At which pressure does the lattice parameter c of CaMg3H8 (Immm) reach 6.415 Å, to within 0.020 Å? Calculations with PBEsol in VASP answer this. Runs are possible only at 0, 1.5, 3, 4.5 and 6 GPa.

The first run, at 0 GPa, gives 6.671 Å.

The value so far is too high. Since pressure usually shortens the lattice parameters, the next setting is 3 GPa, on the side this points to. It gives 6.501 Å.

The last two runs, joined by a straight line, point to about 4.5 GPa. The run is made at 4.5 GPa, the nearest setting, and gives 6.428 Å.

This lies close enough to the target of 6.415 Å, and the search stops after three runs.